Using GPAW 26.7.0 and HSE06@PBE, we look for the shear strain between [110] and [001] at which the calculated minimum direct gap of SiGe (zinc blende) equals 2.20 eV, allowing a deviation of 0.02 eV. The crystal structures used here had been relaxed beforehand with PBEsol. The calculations in this exercise can only be run at the following settings: 0, +1.12, +2.25 and +3.38 %.

A first run at +1.12 % gives a value of 2.43 eV.

Because the result is too high and a single run says nothing about the direction, we add a run at +3.38 %. The result is 2.19 eV. The result is within the accepted tolerance, so we can stop.